The aim was to find, among 14 crystals of four elements, a crystal whose band gap equals 1.9 eV to within 0.2 eV. Each candidate was calculated in turn using GLLB-SC in GPAW. Structural relaxation had been performed separately, using PBE, before the properties were calculated.

The mean atomic mass, which is already known for every candidate, is listed below.

| candidate | structure | mean atomic mass (u) |
|---|---|---|
| Ca2SbPO6 | Fm-3m | 32.9 |
| ZnCd2SeS2 | Imm2 | 72.2 |
| CdPbTeS | R3m | 119.8 |
| ZrHfSi2O8 | I-4 | 37.8 |
| Na2SrSnO4 | P-6m2 | 39.5 |
| Sr2MgWO6 | I4/m | 47.9 |
| Ba2HfTiO6 | P4mm | 59.7 |
| BeCd2SeS2 | Imm2 | 62.8 |
| CaZnCdTe3 | P3m1 | 100.1 |
| ZnHgSeS | R3m | 94.3 |
| Zn2CdHg3S6 | P3m1 | 86.4 |
| SrLi2Nb2O7 | Cmcm | 33.3 |
| NbAlPb2O6 | P4/mmm | 63.0 |
| Ag5PS4Cl2 | Amm2 | 64.1 |

In previous work on crystals of four elements, crystals with a higher mean atomic mass were found for the most part to have a smaller band gap. This observation informed the order in which candidates were examined.

For the first candidate, CaZnCdTe3, the calculation gave 1.5 eV.

To raise the value, a candidate with a lower mean atomic mass was selected. ZnHgSeS, with 94.3 u, gave 0.8 eV.

ZnHgSeS did not follow the expected trend and moved the result away from the target. Since the mean atomic mass evidently does not account for everything, further candidates were calculated. To raise the value, a candidate with a lower mean atomic mass was selected. ZnCd2SeS2, with 72.2 u, gave 1.9 eV.

This crystal thus satisfies the target of 1.9 eV and concludes the search.